One candidate at a time, LDA calculations in CP2K 2026.2 are used to find which of 10 crystals of three elements reaches an effective hole mass of 0.139 mₑ, to within 0.020 mₑ. For reference, the minimum direct gap of each candidate, known from previous calculations, is tabulated here.

| candidate | structure | minimum direct gap (eV) |
|---|---|---|
| Al5Ga3As8 | P3m1 | 0.877 |
| AlSbO3 | P4mm | 1.838 |
| Ga2In3P5 | R3m | 0.508 |
| LaYSe3 | P3m1 | 1.465 |
| B4AsP3 | Amm2 | 1.309 |
| Zn4HgTe5 | R3m | 0.561 |
| MgSn3O4 | Amm2 | 1.967 |
| AlGaS3 | R32 | 1.598 |
| AlB5N6 | P-62m | 3.720 |
| Sc4InN5 | Immm | 0.666 |

Previous results show that, for crystals of three elements, the minimum direct gaps and effective hole masses mostly rise together: a larger minimum direct gap goes with a larger effective hole mass. The choice was made accordingly.

Starting with AlSbO3, an effective hole mass of 0.395 mₑ is obtained. The value exceeds the target. A smaller minimum direct gap is chosen, that of Al5Ga3As8 (0.877 eV), giving 0.199 mₑ. A straight line through the last two results puts the target at a minimum direct gap of about 0.583 eV. Of those left, Zn4HgTe5 comes nearest (0.561 eV) and gives 0.177 mₑ. Too high. Next is Ga2In3P5, whose minimum direct gap is smaller (0.508 eV). Result: 0.139 mₑ. This crystal is the one sought, and the search ends here.